## Screening crystals that contain tin for a target formation energy

This search looks for a crystal with a formation energy of −0.7444 eV/atom, within 0.0400 eV/atom, among 12 crystals that contain tin. The formation energy is calculated with SCAN in GPAW 26.7.0, one candidate at a time. Each candidate's mean atomic mass is available before the search starts. The values are as follows.

```json
[
  {"candidate": "LaSnPb2", "structure": "P4/mmm", "mean atomic mass (u)": 168.00},
  {"candidate": "Fe6SiGeSn", "structure": "P-6", "mean atomic mass (u)": 61.61},
  {"candidate": "Nb6IrSn", "structure": "Pm-3", "mean atomic mass (u)": 108.55},
  {"candidate": "Si6SnPb", "structure": "P-42m", "mean atomic mass (u)": 61.80},
  {"candidate": "SnC", "structure": "zinc blende", "mean atomic mass (u)": 65.36},
  {"candidate": "Si6GeSn", "structure": "P-42m", "mean atomic mass (u)": 44.98},
  {"candidate": "MgCuSn", "structure": "half-Heusler", "mean atomic mass (u)": 68.85},
  {"candidate": "HfNiSn", "structure": "half-Heusler", "mean atomic mass (u)": 118.63},
  {"candidate": "MgSn2SeS2", "structure": "I4/mmm", "mean atomic mass (u)": 67.47},
  {"candidate": "Si3Sn", "structure": "P-4m2", "mean atomic mass (u)": 50.74},
  {"candidate": "LiMgSn", "structure": "half-Heusler", "mean atomic mass (u)": 49.98},
  {"candidate": "Fe6SiSn2", "structure": "P-62m", "mean atomic mass (u)": 66.73}
]
```

Earlier results cover crystals that contain tin. They show that a higher mean atomic mass mostly comes with a lower formation energy. The workflow uses this to pick candidates.

1. The search starts with LiMgSn. The result is −0.1239 eV/atom.
2. The target is lower than this result. The next choice is Nb6IrSn, whose mean atomic mass is higher, at 108.55 u. It gives −0.3708 eV/atom.
3. The value exceeds the target. A crystal with a higher mean atomic mass is chosen next: HfNiSn, at 118.63 u. It gives −0.7699 eV/atom.

The target of −0.7444 eV/atom is met by this crystal. The search stops after three runs.